# AlAs (zinc blende): biaxial strain in the (001) plane required for a given mean nearest-neighbour distance

Task: find the biaxial strain in the (001) plane at which AlAs (zinc blende) has a mean nearest-neighbour distance of 2.4574 Å (tolerance 0.0020 Å). Method: PBE, in VASP. Restriction: the setting is limited to -4.5, -3, -1.5 and 0 %.

Run 1 (0 %): 2.4821 Å. Result so far: too high. Known relation: stretching a crystal usually moves its atoms apart. Next setting accordingly: -3 %. Value: 2.4562 Å. This is within the tolerance, and the search ends. For exactly 2.4574 Å, interpolation between runs points to about -2.86 %.